**Setting the strain along [1-100] under uniaxial stress to reach a wanted uniaxial stress for TiO2 (P3_221)**

We want the strain along [1-100] under uniaxial stress that brings the uniaxial stress of TiO2 (P3_221) to −0.36 GPa, with a tolerance of 0.08 GPa. To find it, we run calculations with PBEsol in VASP at several settings. For this exercise, a calculation can be done at -1.6, -0.8, +0.8 and +1.6 %, but not in between or beyond these values.

Our first try is at −1.6 %, and it comes out at −0.77 GPa.

The current value is too low, and more stretching needs more tensile stress. Both together point to +0.8 % as the next setting. Running it gives 0.39 GPa.

A linear estimate from the last two runs puts the target at roughly −0.75 %. The nearest setting we can use is −0.8 %, which gives −0.40 GPa.

This is within the tolerance, so the search ends here.